The task is to find the biaxial strain in the (010) plane at which Zr2Hf2CuAu (C2/m) has a density of 11.34 g/cm³, within 0.02 g/cm³. The calculations use PET-OMat-S in UPET. Results can be obtained at -4.5, -3, -1.5 and 0 % only.

The search starts at 0 %. The result is 11.03 g/cm³. So far the value is too low. It is known that stretching a crystal usually lowers its density. This points to -3 % as the next setting. The result is 11.35 g/cm³. This is within the tolerance. The search ends.